Search over biaxial strain in the (111) plane for TaCo3 (Cu3Au type). Target Fermi velocity: 2.59 ×10⁵ m/s within 0.02 ×10⁵ m/s. Each run is a PBEsol calculation in VASP. The available settings are -3, -1.5, 0, +1.5 and +3 %. No others can be run.

First setting 0 %. The value comes out as 2.52 ×10⁵ m/s.
The value lies below the target. A second run at +1.5 % should show the direction. It gives 2.43 ×10⁵ m/s.
A straight line through the last two runs reaches the target at about −1.2 %. The nearest available setting is −1.5 %. It gives 2.60 ×10⁵ m/s.
The value is within the tolerance. The target was 2.59 ×10⁵ m/s. Runs made: three runs.